Here we search among 10 crystals of four elements for a maximum zone-centre phonon frequency without LO shift of 449.5 cm⁻¹. A result within 20.0 cm⁻¹ counts as a match. We calculate the candidates one after another with PET-OMat-S in UPET 0.3.1. Before we start, it helps to look at the known mean atomic mass of each candidate, listed below.

| candidate | mean atomic mass (u) |
|---|---|
| RbCrCuN2 (P-4m2) | 46 |
| Si3Ge2PbC2 (Amm2) | 58 |
| ZrPd6Si3Ge3 (P-6m2) | 79 |
| NiPtRu2Si4 (Pm) | 71 |
| ZrHfNb3N5 (Imm2) | 62 |
| LaNi2SnPb (I4mm) | 116 |
| NiCuBC (Amm2) | 36 |
| Ti4GaBiC2 (P-6m2) | 62 |
| Al3NiCuRh (Amm2) | 51 |
| ZrHfSn2O8 (P422) | 53 |

When we choose among the candidates, a pattern from earlier results helps. In crystals of four elements, those with a higher mean atomic mass mostly have a lower maximum zone-centre phonon frequency without LO shift.

1. We start with LaNi2SnPb, whose maximum zone-centre phonon frequency without LO shift comes out as 224.4 cm⁻¹.
2. Too low, so next comes ZrPd6Si3Ge3 with a lower mean atomic mass of 79 u, giving 384.5 cm⁻¹.
3. Since the value is too low, a crystal with a lower mean atomic mass is chosen next. This is NiPtRu2Si4, with 71 u, and it gives 445.6 cm⁻¹.

This lies close enough to 449.5 cm⁻¹, so the search ends with this crystal after three runs.